The search looks among 15 crystals of three elements for one with a minimum direct gap of 2.2 eV, within 0.2 eV. Each candidate is calculated in turn with PBEsol in GPAW. The crystal structures had been relaxed with LDA before these calculations. The mean atomic mass is already available for each candidate. It is shown in the table.

| candidate | mean atomic mass (u) |
|---|---|
| AlB5N6 (Cm) | 13.8 |
| Ga4AsP3 (Pmm2) | 55.8 |
| GaAlAs2 (Cm) | 61.6 |
| ZrSnS4 (Imma) | 56.4 |
| ZrHfO4 (I4_1/a) | 55.6 |
| K2Sn2Se5 (C2/c) | 78.9 |
| Mg2SeS (P3m1) | 39.9 |
| Mg3SeS2 (P-3m1) | 36.0 |
| PbClF (half-Heusler) | 87.2 |
| MgSiO3 (C2/m) | 20.1 |
| Li8SnO6 (P6_3cm) | 18.0 |
| AlGa3Sb4 (Amm2) | 90.4 |
| GaAlAs2 (P3m1) | 61.6 |
| TaSbO5 (Pm) | 54.7 |
| BaZrO3 (cubic perovskite) | 55.3 |

Earlier results for crystals of three elements suggest a rule. A higher mean atomic mass mostly comes with a smaller minimum direct gap. Candidates were chosen with this in mind.

First, GaAlAs2 (P3m1) is tried. It gives a minimum direct gap of 0.9 eV. This is too low. A crystal with a lower mean atomic mass is next. This is Mg2SeS, with a mean atomic mass of 39.9 u. It gives 2.7 eV. A straight line through the two latest results points to a mean atomic mass near 45.9 u. TaSbO5 has a mean atomic mass of 54.7 u, the closest among those left. The result is 2.2 eV. This is the crystal that was looked for. No further crystals were checked.